This search covers 11 crystals that contain sodium. It seeks a minimum direct gap of 4.9 eV (tolerance 0.2 eV) and calculates it with AM05 in Quantum ESPRESSO 7.5 for one candidate at a time. The geometries come from an earlier relaxation with r2SCAN.

Already available for all candidates is the mean atomic mass:

| candidate | structure | mean atomic mass (u) |
|---|---|---|
| NaHfTiBiO6 | F-43m | 55.4 |
| NaIO3 | R3m | 39.6 |
| Na3BN2 | P2_1/c | 18.0 |
| Na3GaF6 | Fm-3m | 25.3 |
| Na3InF6 | Fm-3m | 29.8 |
| NaAgO | I4/mmm | 49.0 |
| NaLaHfTiO6 | F-43m | 48.4 |
| NaCNO | R3m | 16.3 |
| NaYCo4O8 | F-43m | 34.0 |
| NaScHfTiO6 | F-43m | 39.0 |
| Na3ScF6 | Fm-3m | 22.8 |

Among crystals that contain sodium, a higher mean atomic mass has mostly gone with a smaller minimum direct gap in earlier results, and the choice follows this.

The search starts with Na3GaF6, which gives 5.7 eV. That is too high, so a crystal with a higher mean atomic mass is next: NaYCo4O8, at 34.0 u. It gives 1.0 eV. Joining the last two results by a straight line points to a mean atomic mass of about 26.8 u. Among the rest, Na3InF6, at 29.8 u, is closest. Its result is 5.0 eV. The match to 4.9 eV identifies this crystal as the one sought. Three runs were made in all.